The aim is the thickness of a film with (0001) faces at which VSi2 (P6_422) has a density of states near the Fermi level of 0.712 states/eV per atom (tolerance 0.006 states/eV per atom). Runs were done with BLYP in SIESTA. The structures had been relaxed with PBEsol beforehand. There are no runs outside 6.3, 8.4, 10.5 and 12.6 Å, so intermediate settings cannot be checked.

The initial calculation at 10.5 Å gives 0.622 states/eV per atom. The value is below target. To find the direction, a second run at 6.3 Å gives 0.716 states/eV per atom. That is close enough to 0.712 states/eV per atom to be within the tolerance, so no further runs are needed.